## Screening crystals of space group Pm that contain nitrogen for a target band gap

To identify which of 11 crystals of space group Pm that contain nitrogen has a band gap of 2.761 eV, within 0.100 eV, candidates are calculated singly with PBEsol in GPAW 26.7.0. Prior to these calculations, the structures were relaxed with PBE.

The candidates and their known mean atomic mass are as follows.

```
candidate,mean atomic mass (u)
Ti3Si3N8,24
ScAl2GaN4,28
Hf2GeN4,69
HfSi3GeSnN8,40
ZrSi3Ge2N8,31
Al2Ga2P3N,38
Zr3Si3N8,34
Hf3Si3N8,52
InAlN2,42
Al2GaBN4,24
Ti2Ta2CN,81
```

In earlier results for crystals of space group Pm that contain nitrogen, the band gap is mostly smaller when the mean atomic mass is higher. This relation is used to select the next candidate. The calculation for Ti2Ta2CN, chosen first, gives a band gap of 0.000 eV. The result is too low. The next candidate, ScAl2GaN4, has a lower mean atomic mass (28 u) and gives 2.801 eV. The result agrees with the target of 2.761 eV within the tolerance. The search ends with this crystal.